For Si5Sn2C (Cmm2), we search for the strain along [010] under uniaxial stress that brings the volume per atom to 19.638 Å³, within 0.020 Å³. Each run uses revPBE+D3(BJ) in CP2K 2026.2. Only the settings -2.25, -1.5, -0.75 and 0 % are available for a run, and the search stays within them.

A first run at 0 % returns 19.771 Å³. At this point the value is too high. The next run uses -0.75 %, because stretching a crystal usually gives it more volume, and it gives 19.684 Å³.

The value moves toward the target without reaching it. A run further on, at -1.5 %, returns 19.606 Å³. The search ends without a setting that fits. The results for the neighbours -1.5 % and -0.75 % enclose the target of 19.638 Å³, but each misses it by more than the tolerance. The best available choice is -1.5 %, which gives 19.606 Å³, while a straight line between the two points reaches 19.638 Å³ at about -1.19 %.